Biaxial strain in the (001) plane as a control on the density of MgZnO2 (P4/mmm)

For MgZnO2 (P4/mmm), we search for the biaxial strain in the (001) plane that yields a density of 5.44 g/cm³ within 0.01 g/cm³, running rigid-ion Morse calculations in LAMMPS. We restrict the runs to -0.75, 0, +0.75 and +1.5 %, and no intermediate settings are computed.

Starting at +0.75 %, we find 5.39 g/cm³.

The current result is too low, and stretching a crystal usually lowers its density. The next run therefore uses 0 % and yields 5.44 g/cm³.

With this result inside the tolerance, the search concludes.